Finding the biaxial strain in the (0001) plane at which K3Sb2Cl9 (P321) reaches a given in-plane stress

The target is an in-plane stress of −0.384 GPa for K3Sb2Cl9 (P321), within 0.060 GPa, and the setting to find is the biaxial strain in the (0001) plane. The runs used r2SCAN in VASP. The available settings for runs are -3, -1.5, +1.5 and +3 %, and no others.

The first setting is +3 %. The result is 0.296 GPa. The value so far is too high. Since more stretching needs more tensile stress, the next run was −1.5 %, which gave −0.217 GPa.

Drawing a straight line through the last two results puts the target near −3.0 %. I ran the nearest setting, −3 %, and got −0.509 GPa. Between the neighbouring settings −3 % and −1.5 %, the result crosses −0.384 GPa, but neither one is within the tolerance. So no available setting meets the target. The closest result is −0.509 GPa, from −3 %. Linear interpolation puts −0.384 GPa at about −2.4 %.